### Finding the strain along [100] under uniaxial stress that gives Pt4Si3Ge (Pm) a chosen uniaxial stress

This search uses PET-OMat-S in UPET 0.3.1 to find the strain along [100] under uniaxial stress at which Pt4Si3Ge (Pm) reaches a uniaxial stress of −2.478 GPa within 0.200 GPa. Runs were not possible at arbitrary settings. We could use -2.4, -1.2, +1.2 and +2.4 % and no others.

To start, we try +2.4 %, which gives 1.968 GPa.

The result so far is too high. Since more stretching needs more tensile stress, the next setting should lie on the side that corrects this, so we ran +1.2 %, which gave 1.050 GPa.

From a linear estimate based on the last two runs, about −3.4 % should reach the target. The closest setting available is −2.4 %, giving −2.567 GPa.

The result at −2.4 %, −2.567 GPa, is within the tolerance, so we stop here.

The next table gathers the runs from this section in the sequence in which they were done.

```
strain (%)  uniaxial stress (GPa)
2.4                         1.968
1.2                         1.050
−2.4                       −2.567
```